## Screening crystals with the zinc-blende structure for a specified mean nearest-neighbour distance

The question in this section is which of 13 crystals with the zinc-blende structure has a mean nearest-neighbour distance of 2.416 Å, to within 0.020 Å. The mean nearest-neighbour distance was calculated one candidate at a time with MACE-MPA-0 in MACE.

For each candidate, the known mean atomic mass is shown in the table below.

| candidate | mean atomic mass (u) |
|---|---|
| InP | 73 |
| RuGe | 87 |
| FeN | 35 |
| BP | 21 |
| WN | 99 |
| ZnSe | 72 |
| MgS | 28 |
| AlN | 20 |
| GeC | 42 |
| AlP | 29 |
| PtGe | 134 |
| GaP | 50 |
| TaAs | 128 |

Earlier results for crystals with the zinc-blende structure show that those with a higher mean atomic mass mostly have a larger mean nearest-neighbour distance, and this was used to guide the choice of candidates.

The search started with AlN, giving a mean nearest-neighbour distance of 1.909 Å. As this is too low, a crystal with a higher mean atomic mass was needed, and RuGe, at 87 u, gives 2.387 Å. Based on a straight line through the last two results, the mean atomic mass needed is about 91 u. The closest remaining candidate is WN (99 u), giving 1.977 Å. The rule of thumb does not work for WN, whose result moved away from the target. The mean atomic mass is evidently not the whole story, and the search goes on. Since the result is too low, I moved to PtGe, whose mean atomic mass is higher at 134 u, and this gives 2.420 Å. This meets the target: PtGe gives 2.420 Å, after four runs altogether.